## KLaIrO4 (I4mm): adjusting biaxial strain in the (110) plane to reach a set density

We looked for the biaxial strain in the (110) plane at which KLaIrO4 (I4mm) has a density of 7.505 g/cm³, to within 0.009 g/cm³, using PBEsol in VASP. The possible settings were -0.75, 0, +0.75 and +1.5 %, and runs were restricted to these.

At 0 %, the first calculation gave 7.557 g/cm³. Because stretching a crystal usually lowers its density and the last result was too high, the next setting followed directly: +1.5 %. Its run gave 7.440 g/cm³.

Following a straight line through the last two points, the target should be reached near +0.67 %. We used +0.75 %, the nearest available setting, and obtained 7.499 g/cm³. That result met the target of 7.505 g/cm³, and no further runs were made.